The task was to identify which of 12 crystals of space group P3m1 has a mean nearest-neighbour distance of 1.84 Å within 0.02 Å. The mean nearest-neighbour distance was computed successively for individual candidates with SevenNet-0 in SevenNet.

Below, each candidate is listed together with its known mean atomic mass.

\begin{tabular}{lr}
\hline
candidate & mean atomic mass (u) \\
\hline
NaNiCuS2 & 41.9 \\
LiLaO2 & 44.5 \\
InCoNi & 77.5 \\
YScAlN3 & 33.8 \\
In3SbAsN & 92.5 \\
Ti2CoNi2Si4 & 42.7 \\
MgZn5Cd2Se8 & 75.5 \\
ScAl4BN6 & 20.6 \\
Al2SbAs & 62.7 \\
GaIn5N6 & 60.7 \\
ZrTiGeO6 & 34.2 \\
Zn2PbSeS2 & 80.2 \\
\hline
\end{tabular}

The choice of candidates was guided by earlier results for crystals of space group P3m1, in which a higher mean atomic mass mostly goes with a larger mean nearest-neighbour distance.

The calculation for Al2SbAs, taken first, gives 2.52 Å.

To lower the result, we selected a crystal with a lower mean atomic mass: ScAl4BN6, at 20.6 u. Its calculation yields 1.83 Å.

With the tolerance met, this crystal is identified as the one sought.